Among 17 crystals of space group P-4m2, we seek an elastic constant C12 of 256 GPa, allowing a deviation of 6 GPa. Calculations with MACE-MPA-0 in MACE proceed one candidate at a time.

Previous calculations provide the volume per atom of all candidates, and the following table summarizes them.

| candidate | volume per atom (Å³) |
|---|---|
| Na3Ag3I2O2 | 20.528 |
| Zr2AlBiTe2 | 23.901 |
| NbVO4 | 10.262 |
| FeCo4Ni3 | 11.084 |
| Zr2InBiTe2 | 25.347 |
| TiFe2Co2Ni7 | 11.418 |
| TiNbS4 | 18.255 |
| MnFeNi3Pt3 | 13.339 |
| Mg2PbP2 | 22.064 |
| Cs2K3NaTeO2 | 36.076 |
| AlIn2TlSb4 | 34.898 |
| Zr2GaBiTe2 | 23.952 |
| TiNb3Co8 | 12.712 |
| AgInTe2 | 35.076 |
| In2Ni2SnSb | 20.572 |
| RbTaCuN2 | 18.009 |
| Zr2Mn3Fe3N2 | 11.704 |

The choice of the next candidate follows a trend seen in earlier results for crystals of space group P-4m2: a larger volume per atom mostly comes with a lower elastic constant C12.

We begin with RbTaCuN2, which gives 84 GPa.

We are below the target and move to NbVO4, whose volume per atom of 10.262 Å³ is smaller. This gives 259 GPa.

This crystal matches the target 256 GPa and ends the search after two runs.